Which pressure gives Rb5ICl4 (P4/mmm) a volume per atom of 36.677 Å³? A deviation of up to 0.200 Å³ is accepted. The volume per atom is calculated with PBE in GPAW. Only 0, 0.5, 1 and 1.5 GPa are open to calculation.

Start at 0 GPa. This gives 39.438 Å³. Current value: too high. Because pressure lowers the volume per atom, we move to 0.5 GPa. Result: 37.878 Å³. By a linear estimate, the target lies at about 0.88 GPa. The closest available setting is 1 GPa, and it gives 36.626 Å³. This meets the target, 36.677 Å³, within the tolerance. The search took three runs.